**Screening vanadium-doped crystals for a target substitution energy**

We search 8 vanadium-doped crystals for one with a substitution energy of -1.009 eV to within 0.040 eV, computing each candidate in turn with PBE in GPAW 26.7.0.

Previous calculations provide the following values of change in volume per atom for the candidates:

| candidate | crystal structure | defect | change in volume (%) |
|---|---|---|---|
| GaF3 | R-3c | V-doped, cell of 32 atoms | 0.817 |
| MoP2 | P6_3/mmc | V-doped, cell of 24 atoms | -0.941 |
| Si3Ge3N8 | Cc | V-doped, cell of 28 atoms | 0.561 |
| Cr2MoSi6 | C222 | V-doped, cell of 36 atoms | -0.614 |
| Al4W | I4/m | V-doped, cell of 25 atoms | -0.169 |
| WSi2 | I4/mmm | V-doped, −2.4% biaxial strain in the (001) plane, cell of 27 atoms | -0.154 |
| WSBr | F-43m | V-doped, cell of 24 atoms | -0.090 |
| HfTi3O8 | Cmmm | V-doped, cell of 24 atoms | -0.637 |

For vanadium-doped crystals, a lower substitution energy has mostly been found together with a larger change in volume per atom, and the selection relies on this. The search begins with V-doped WSi2. Its calculated substitution energy is -0.552 eV. The result exceeds the target. We turn to V-doped WSBr, whose change in volume per atom is larger at -0.090 %, and obtain -1.028 eV. After two runs, this crystal is identified as the one sought.